**ZrTiPb2O6 (P4/mmm): choosing the pressure to reach a target mean nearest-neighbour distance**

We want to find the pressure at which ZrTiPb2O6 (P4/mmm) has a mean nearest-neighbour distance of 2.1483 Å, give or take 0.0010 Å. The runs use PBEsol in the unnamed plane-wave code. The choice is limited to 0, 2.5, 5 and 7.5 GPa. Runs at other settings are not possible.

The search begins at 7.5 GPa, with a result of 2.1202 Å. The result so far is too low, and pressure usually brings the atoms closer together. On that basis the search continues with 5 GPa, which returns 2.1288 Å. Following a straight line through the last two runs leads to roughly -0.7 GPa. The closest available setting, 0 GPa, yields 2.1477 Å. This meets the target of 2.1483 Å within the tolerance, so no further runs are needed.